Calculations with PBEsol in GPAW 26.7.0 are used to identify which of 9 films with (100) faces has an ionisation energy of 7.052 eV, to within 0.080 eV. They are done one candidate at a time. For each candidate, the mean nearest-neighbour distance has already been calculated. These values are collected in the following table.

| candidate | crystal structure | film | mean nearest-neighbour distance (Å) |
|---|---|---|---|
| LiAgSe(100) | P2_1 | 12.3 Å | 2.5370 |
| SrAlGaSe4(100) | P4/nbm | 3.8 Å | 2.5180 |
| Zn5SeS4(100) | Imm2 | 7.7 Å | 2.2807 |
| ZnCl2(100) | Pna2_1 | 9.6 Å | 2.1974 |
| ZnCd2S3(100) | C2 | 18.0 Å | 2.3711 |
| Cd3Br4F2(100) | I4/mmm | 15.8 Å | 2.4124 |
| LiGaS2(100) | Pmn2_1 | 5.7 Å | 2.2403 |
| Al2In3As5(100) | Imm2 | 8.4 Å | 2.5140 |
| Al2GaAs3(100) | Imm2 | 4.0 Å | 2.4033 |

Since earlier results for films with (100) faces show that a larger mean nearest-neighbour distance mostly comes with a lower ionisation energy, the candidates are chosen with this in mind.

The calculation for SrAlGaSe4(100), the first candidate, yields 5.808 eV. This is too low, so a crystal with a smaller mean nearest-neighbour distance is chosen next: Zn5SeS4(100), with a mean nearest-neighbour distance of 2.2807 Å. It gives 5.980 eV. The value is below the target, which points to a smaller mean nearest-neighbour distance. Accordingly, ZnCl2(100) (mean nearest-neighbour distance 2.1974 Å) is calculated and gives 7.119 eV. With this value the target of 7.052 eV is met within the tolerance, and this crystal is taken as the one sought.